### Screening crystals of four elements for a target minimum direct gap

The question addressed is which of 12 crystals of four elements reaches a minimum direct gap of 2.4 eV, within 0.2 eV. The minimum direct gap is obtained candidate by candidate from PBE0 calculations in VASP. The calculations were performed on structures that had been relaxed with r2SCAN beforehand. For all candidates, the mean atomic mass is available in advance, as shown below.

| candidate | mean atomic mass (u) |
|---|---|
| YSc6InN8 (C2/m) | 37 |
| ScAl3Ga2N6 (C2/m) | 29 |
| Hg6TeSeS4 (P3m1) | 128 |
| Zr2HfPb3O9 (Cmmm) | 75 |
| Si2GeSnO8 (C2) | 31 |
| GaInCu2O4 (P2/m) | 47 |
| Y4HfTi3O14 (R-3m) | 41 |
| AlGaIn4As6 (Cm) | 84 |
| Mg3Cd3Te4S2 (Pm) | 82 |
| CuSiBiS (R3m) | 83 |
| KScSn2O6 (Amm2) | 42 |
| BaSrHf2O6 (P4/mmm) | 68 |

Since earlier results for crystals of four elements show a smaller minimum direct gap mostly where the mean atomic mass is higher, the candidates are chosen with this in view.

The first candidate is Hg6TeSeS4, with a calculated minimum direct gap of 0.8 eV.

The value is below the target. A lower mean atomic mass is therefore sought, and AlGaIn4As6 (84 u) is calculated next, giving 1.4 eV.

This is too low, so a crystal with a lower mean atomic mass is taken next. The choice is BaSrHf2O6, with a mean atomic mass of 68 u, and it gives 6.3 eV.

The last two results, joined by a straight line, point to a mean atomic mass of about 81 u. Calculation for the nearest remaining candidate, Mg3Cd3Te4S2 with 82 u, returns 2.4 eV.

For Mg3Cd3Te4S2 the result is 2.4 eV, sufficiently close to 2.4 eV, and the search concludes after four runs.